At which strain along [0001] under uniaxial stress does the density of ZrTaC2 (R-3m) come to 10.24 g/cm³, within a tolerance of 0.01 g/cm³? Calculations with rev-vdW-DF2, carried out in CP2K 2026.2, are used to answer this. Runs were possible at -1.2, 0, +1.2 and +2.4 % only, and the discussion below is confined to these settings.

The first calculation, at -1.2 %, gives 10.43 g/cm³.

At +1.2 %, the calculation gives 10.30 g/cm³. This setting was selected because the preceding value was too high and because stretching a crystal usually lowers its density.

Linear estimation from the two latest runs suggests a setting of about +2.3 %. The nearest available choice, +2.4 %, is calculated next and yields 10.24 g/cm³.

With this result, the target of 10.24 g/cm³ is met within the tolerance, and the search concludes after three runs.